Which of 13 crystals that contain zirconium has a density of 12.470 g/cm³, to within 0.300 g/cm³, is determined by calculating one candidate after another with PBE in VASP 6.6.1.

The candidates are listed below together with their mean atomic masses, which are known in advance.

| candidate | mean atomic mass (u) |
|---|---|
| Zr2TaAlW4 (P4/mmm) | 140.7 |
| Sr2ZrRuO6 (C2/m) | 46.4 |
| Zr4CN3 (Pm-3m) | 52.4 |
| Sr2ZrIrO6 (P4/mmm) | 55.5 |
| Zr2HfGe2O10 (R-3m) | 44.4 |
| ZrCuHg2 (F-43m) | 139.0 |
| Zr4HfTi2NbSi8 (Pm) | 59.8 |
| Zr3TiSe8 (Amm2) | 79.4 |
| ZrPt (CsCl type) | 143.2 |
| Ba2ZrVO6 (P4/mmm) | 51.3 |
| ZrTiNbO6 (P3m1) | 36.4 |
| ZrTaB2 (R-3m) | 73.4 |
| NaLaZr2O6 (Pmma) | 44.0 |

Candidates were chosen with reference to earlier results for crystals that contain zirconium, which show that a higher mean atomic mass mostly goes with a higher density. The calculation for Ba2ZrVO6, chosen as the first candidate, gives 6.195 g/cm³. As the value falls short of the target, a candidate with a higher mean atomic mass is chosen, namely ZrCuHg2 (139.0 u), which yields 12.004 g/cm³. A crystal with a higher mean atomic mass is required because the result lies below the target. ZrPt, with a mean atomic mass of 143.2 u, is calculated next and gives 12.597 g/cm³. This is within the tolerance of the target, 12.470 g/cm³, and this crystal is therefore identified as the one sought. The search ended after three runs.